For SiGe2Sn (R3m), the share of Ge replaced by C is sought at which the density equals 5.308 g/cm³, within 0.030 g/cm³. Calculations with PBE, carried out in VASP, provide the answer. Only the settings 0, 25, 50, 75 and 100 % are accessible to calculation.

At 0 %, the starting point, the result is 4.697 g/cm³.
The next run uses 25 % and gives 4.873 g/cm³. It was chosen because the first run, at a setting at one end of the range, had given a value that was too low, which left only settings on one side.
Although the change moved toward the target, it fell short, so the search proceeds further, to 50 %. The result there is 5.052 g/cm³.
According to a straight line through the last two points, the target lies at about 86 %. Of the available settings, 75 % is nearest. It yields 5.240 g/cm³.
The last step went in the right direction but not far enough. The next run, at 100 %, gives 5.309 g/cm³.
The deviation from the target is within the tolerance, and the search ends here.
Exactly 5.308 g/cm³ would, on interpolation between the runs, correspond to a setting of about 99.6 %.